Searching among films that contain tungsten for a given surface energy

Here we search 12 films that contain tungsten for a surface energy of 2.898 J/m², allowing 0.080 J/m² either way. Every calculation is a PBEsol run in VASP 6.6.1, made for one candidate before moving on. Earlier calculations have provided the mean nearest-neighbour distance for every candidate. These are collected in the following table.

```
candidate       crystal structure    film  mean nearest-neighbour distance (Å)
WMo2Si6(001)                 C222   6.6 Å                                 2.52
NiPtW(010)                   Imm2   9.4 Å                                 2.58
TaWN2(11-20)                P-6m2   7.2 Å                                 2.11
RuWO4(100)                   Cmmm  10.2 Å                                 1.92
HfWO4(010)                   Cmmm  10.4 Å                                 1.98
WPbO4(001)                 I4_1/a   8.9 Å                                 1.92
HfWN2(11-20)                P-6m2   5.8 Å                                 2.08
TaWMo(010)                   Fmm2   9.1 Å                                 2.71
TiWO4(100)                 Pmn2_1   5.7 Å                                 1.85
Ir3W(0001)               P6_3/mmc  11.0 Å                                 2.64
WMoSi2Ge2(110)               C2/m   9.0 Å                                 2.57
Ta2WMoSi8(010)               Cmm2   4.0 Å                                 2.49
```

Earlier results for films that contain tungsten show that those with a larger mean nearest-neighbour distance mostly have a higher surface energy. We use this to guide the choice.

The first candidate is HfWN2(11-20), whose surface energy comes out at 2.706 J/m². To bring the value up, we move to TaWN2(11-20), whose mean nearest-neighbour distance of 2.11 Å is larger. Its result is 2.494 J/m². The value for TaWN2(11-20) lies further from the target than before. The mean nearest-neighbour distance is evidently not all that counts, and we proceed. To bring the value up, we move to WMo2Si6(001), whose mean nearest-neighbour distance of 2.52 Å is larger. Its result is 2.263 J/m². With WMo2Si6(001) the value has moved the wrong way, which shows that the mean nearest-neighbour distance is not the only factor. We carry on with the search. To bring the value up, we move to TaWMo(010), whose mean nearest-neighbour distance of 2.71 Å is larger. Its result is 3.104 J/m². Drawing a straight line through the two most recent results, we expect the target near a mean nearest-neighbour distance of 2.66 Å. The closest remaining candidate is Ir3W(0001), at 2.64 Å, which yields 2.951 J/m². This is the crystal that meets the target of 2.898 J/m², and we stop after five runs.